For BAs (zinc blende), the pressure giving a Grüneisen parameter of 0.769 within 0.006 is located with PBE calculations in VASP 6.6.1. Runs are restricted to 0, 3, 6, 9 and 12 GPa, and no other settings can be used.

Starting at 0 GPa, the result is 0.828. A result above the target was obtained at the very first setting, which lay at one end of the range. Only one direction was therefore left open, and 6 GPa was run next, giving 0.768. Since the target is reached within the tolerance, the search is complete.